At which biaxial strain in the (001) plane does the volume per atom of Rb2Se (antifluorite) come to 43.8 Å³, within 0.1 Å³? This was determined from r2SCAN calculations performed in GPAW 26.7.0. Runs are available at -1.2, 0, +1.2 and +2.4 % and at no other settings.

The first run was performed at 0 % and gave 43.2 Å³.

The current result was too low, and given that stretching a crystal usually gives it more volume, the appropriate next setting was +1.2 %. This run returned 43.8 Å³.

The target is satisfied at +1.2 %, where the value is 43.8 Å³. This required two runs.